**Target electron affinity in films with (110) faces that contain hydrogen: candidate search**

Among 9 films with (110) faces that contain hydrogen, one with an electron affinity of 0.84 eV ± 0.10 eV is sought. Each candidate is calculated in turn, using PBE in GPAW 26.7.0.

For each candidate, the band gap is already available from earlier calculations. Values are listed below.

```
candidate      crystal structure                              film  band gap (eV)
CsH(110)               CsCl type                            10.9 Å          2.053
Rb2KScH6(110)              Fm-3m                             6.5 Å          3.019
InHO2(110)                Pmn2_1                            13.6 Å          1.388
RbNaHI(110)                 P4mm                             9.2 Å          3.098
GeSnH(110)                     –   9 Å, H-capped, H at the surface          0.571
Ge5Sn5H4(110)                  –  11 Å, H-capped, H at the surface          0.331
NaH(110)               rock salt                             5.1 Å          2.256
Na4H3F(110)               P4/mmm                            12.0 Å          3.482
NaLiSiH6(110)              F-43m                             5.0 Å          2.200
```

For films with (110) faces that contain hydrogen, earlier results indicate that electron affinities mostly fall as band gaps rise. Candidates are chosen accordingly.

The search begins with RbNaHI(110), which gives 1.47 eV. Above target. Na4H3F(110), whose band gap is larger at 3.482 eV, gives 0.85 eV. With a target of 0.84 eV, this crystal meets the criterion, and no further crystals are needed.